# Finding a crystal with a target density among crystals that contain selenium

The aim was to find, among 15 crystals that contain selenium, a crystal whose density is 7.406 g/cm³ to within 0.100 g/cm³. Each candidate was calculated separately using rVV10 in the unnamed plane-wave code. For guidance, the table gives the known mean atomic mass of every candidate.

\begin{tabular}{lr}
\hline
candidate & mean atomic mass (u) \\
\hline
TaFeSe2S2 (P-6m2) & 76.5 \\
Ge2SeS (Amm2) & 64.1 \\
ZnSnSe2 (P-6m2) & 85.5 \\
Hf3Te2Se2S2 (C2) & 112.5 \\
Cd2AsPSe6 (R3) & 80.5 \\
Sn4Se7S (P3m1) & 88.3 \\
Mo4Te5Se3 (Pm) & 104.9 \\
PdPtSe4O10 (P-1) & 48.6 \\
AlGa2In3Se3S3 (Cm) & 70.3 \\
Ge4TeSe2S (Cm) & 76.0 \\
HfTiSe2S2 (P2/m) & 74.7 \\
Bi2Te2Se (R-3m) & 150.4 \\
TiTaTe2Se2 (P-6m2) & 107.0 \\
ZrSe2 (CdI2 type) & 83.1 \\
HfVPd3Se10 (Cm) & 89.2 \\
\hline
\end{tabular}

Earlier results for crystals that contain selenium show that those with a higher mean atomic mass mostly also have a higher density, and this is used to guide the choice of candidates.

The first candidate is ZrSe2, with a calculated density of 5.296 g/cm³. The value is too low. Moving to a higher mean atomic mass, the next candidate was Bi2Te2Se, with 150.4 u, and it gave 7.346 g/cm³. With this result, the crystal sought has been found, after two runs.